We search 11 crystals of three elements for a crystal with a Debye temperature of 500 K, accepting deviations up to 10 K. Each candidate is calculated separately with MACE-MPA-0 in MACE 0.3.16.

The starting point is the volume per atom of the candidates, taken from earlier calculations and given in the following table.

```
candidate         structure  volume per atom (Å³)
Nb3CN2                 Amm2                11.822
TiTaSi2                R-3m                16.317
MnFe4Ni11                Cm                11.296
TaNb2N5              Cmc2_1                13.106
Al7Co4Cu3              P3m1                13.013
Hf2InN             P6_3/mmc                16.800
MgTiO3     cubic perovskite                11.389
Pd2SiGe              Pmn2_1                15.523
Li2ZnO2              P2_1/c                11.001
Na2PtH4              I4/mmm                13.452
YScN2                P4/nmm                13.271
```

The choice of candidate follows a trend seen in earlier results for crystals of three elements: where the volume per atom is larger, the Debye temperature is mostly lower. For TiTaSi2, with which the search opens, the result is 421 K. To raise the value toward the target, a crystal with a smaller volume per atom is chosen next: Pd2SiGe, at 15.523 Å³, which gives 323 K. Contrary to the guiding rule, Pd2SiGe moved the result away from the target, indicating that more than the volume per atom is involved. We continue with the remaining candidates. Since the result lies below the target, we turn to a crystal with a smaller volume per atom, namely Al7Co4Cu3 at 13.013 Å³. It gives 430 K. From the last two results on a straight line, the target lies at about 11.371 Å³ in volume per atom. The run on MgTiO3 (11.389 Å³) gives 680 K. Since the result lies above the target, we turn to a crystal with a larger volume per atom, namely Nb3CN2 at 11.822 Å³. It gives 497 K. This crystal thus meets the target within the tolerance, which concludes the search after five runs.